Our aim is to find the isotropic strain at which KF (rock salt) has a pressure of 2.9 GPa, within 0.6 GPa. To this end we carry out a series of r2SCAN calculations in the unnamed code. In answering this, we are restricted to the settings at which a run can be made, namely -5.94, -3, -2.09, +4.05 and +4.79 %.

Starting at -5.94 %, we obtain 10.2 GPa. So far the result is too high. Physics tells us that compressing the lattice raises the pressure, and following that hint we move to -3 %, where the value comes out at 4.0 GPa. Fitting a straight line to the last two points, we expect the target at about -2.48 %, so the next run is at -2.09 %, the nearest available setting. It yields 2.6 GPa. That falls within the tolerance, so no further runs are needed, and the search is complete after three runs.